This section describes how I searched 11 crystals of space group P-3m1 for a minimum optical phonon frequency of 25 cm⁻¹ (within 1 cm⁻¹), computing the minimum optical phonon frequency for each candidate in turn with PBE+D3(BJ) in GPAW. The table below gives the volume per atom of every candidate, taken from earlier calculations.

| candidate | volume per atom (Å³) |
|---|---|
| GeSeS | 20.78 |
| MoSeS | 18.45 |
| PtSnS4 | 20.05 |
| GeSnSe4 | 23.41 |
| As2TeC2 | 15.93 |
| ZrHf2Se6 | 24.27 |
| HfSeS | 22.94 |
| ZrHfS4 | 21.66 |
| GaInTeSe | 29.40 |
| Hf3Se2S4 | 22.42 |
| HfPtSe4 | 22.41 |

I picked the next candidate using a trend seen in earlier results for crystals of space group P-3m1, where those with a larger volume per atom mostly have a lower minimum optical phonon frequency.

1. For the first candidate, MoSeS, the calculation gives 33 cm⁻¹.
2. To bring the result down, I turned to GeSeS, which has a larger volume per atom of 20.78 Å³. Its result is 29 cm⁻¹.
3. Linearly, the last two results suggest a volume per atom of roughly 23.11 Å³. The nearest remaining candidate, HfSeS (22.94 Å³), gives 25 cm⁻¹.

With this result, the crystal meets the target value 25 cm⁻¹, and no further candidates were needed.